The aim is to find the pressure for which CdSnO2 (P4mm) has a density of 6.69 g/cm³, with a tolerance of 0.04 g/cm³. Each run is a calculation with PBE+D3(BJ) in Quantum ESPRESSO. Keep in mind that runs exist for 0, 1.5, 3 and 4.5 GPa only.

The search begins with a run at 3 GPa. The result is 6.96 g/cm³.

Given that the value is too high and that pressure raises the density, the appropriate next setting is 0 GPa. It yields 6.39 g/cm³.

A linear estimate from the last two runs puts the target near 1.6 GPa. We use the closest available setting, 1.5 GPa, and get 6.71 g/cm³.

The result lies within the tolerance, and no further runs are needed.

All runs mentioned above appear in the table below, listed in the order in which they were made.

| pressure (GPa) | density (g/cm³) |
|---|---|
| 3 | 6.96 |
| 0 | 6.39 |
| 1.5 | 6.71 |